### Selecting from crystals that contain scandium by their band gaps

Among 11 crystals that contain scandium, we look for one whose band gap comes to 0.922 eV, allowing 0.100 eV. The band gap is obtained with PBEsol in VASP, candidate by candidate.

Values of the formation energy, known from earlier calculations, are available for all candidates and are gathered below.

| candidate | formation energy (eV/atom) |
|---|---|
| Sc2ZnSnN4 (Pm) | -0.89 |
| Sc3Al4Ni (Im-3m) | -0.34 |
| ScBiSeO2 (Cmcm) | -1.98 |
| ScAl4InN6 (P3m1) | -1.22 |
| NaLi2Sc3N3Cl3 (Cm) | -1.67 |
| Sc2O3 (Fdd2) | -3.52 |
| YScN2 (P4/mmm) | -1.90 |
| Cs6Y2ScAs3Se3 (P-62m) | -0.65 |
| ScHfSn (P4/nmm) | -0.55 |
| BaSc2ZrO6 (P4/mmm) | -3.01 |
| ScAl2GaN4 (P4mm) | -1.19 |

Previous results for crystals that contain scandium indicate that a higher formation energy mostly comes with a smaller band gap. Candidates are chosen with this in mind.

1. The search starts with YScN2. Its band gap is 0.000 eV.
2. Since the value falls short of the target, the search moves to BaSc2ZrO6, whose formation energy of -3.01 eV/atom is lower. Its result is 1.327 eV.
3. This is too high, so a crystal with a higher formation energy comes next: ScBiSeO2, with -1.98 eV/atom. It gives 0.917 eV.

Here the target of 0.922 eV is met, and the crystal in question has been found after three runs.